This search looked among 14 crystals that contain carbon for one with a density of 2.2 g/cm³, within 0.4 g/cm³. Candidates were calculated one after another using PET-MAD-S 1.6 in UPET.

Each candidate's mean atomic mass was known beforehand, as listed here.

```
candidate,mean atomic mass (u)
Sc3CdC (Pm-3m),51.86
CuBC4N4 (P-43m),17.84
CdHgC2N4 (P-3m1),49.13
Hf2Nb2VC5 (R3m),65.38
SnC (Pnnm),65.36
Ti2TaC3 (Immm),52.12
Si2GeSnC2 (Imm2),45.26
NbV3C2N2 (Pmm2),37.22
Si5PbC6 (P3m1),34.97
Si3C (P-3m1),24.07
ZrHf5CN5 (Cm),88.81
Hf4CN2 (I-4m2),107.71
TaC (P-62m),96.48
Hf4CN3 (R-3m),96.00
```

The choice of the next candidate was guided by earlier results for crystals that contain carbon: in these, a higher mean atomic mass was mostly found together with a higher density.

The search started from Hf2Nb2VC5, which gave 9.6 g/cm³. Since the value was too high, CuBC4N4 was calculated next, as its mean atomic mass of 17.84 u was lower. The result was 1.9 g/cm³. The value was within the tolerance, so this crystal was taken as the result of the search.